### Tuning the lattice parameter a of MgPbSeS (R3m) by pressure

At what pressure does MgPbSeS (R3m) have a lattice parameter a of 4.10 Å, within 0.01 Å? PBE runs in GPAW are used to find out. Runs are possible only at 0, 2, 4 and 6 GPa.

A first calculation at 0 GPa returns 4.17 Å. So far the result is too high, and pressure usually shortens the lattice parameters. That points to 4 GPa, which gives 4.03 Å.

By a linear estimate, the target lies near 2.0 GPa. The next run uses the nearest setting, 2 GPa, and returns 4.09 Å. Close enough to 4.10 Å. The search stops after three runs.

The table gives every run, in order of execution.

| pressure (GPa) | a (Å) |
|---|---|
| 0 | 4.17 |
| 4 | 4.03 |
| 2 | 4.09 |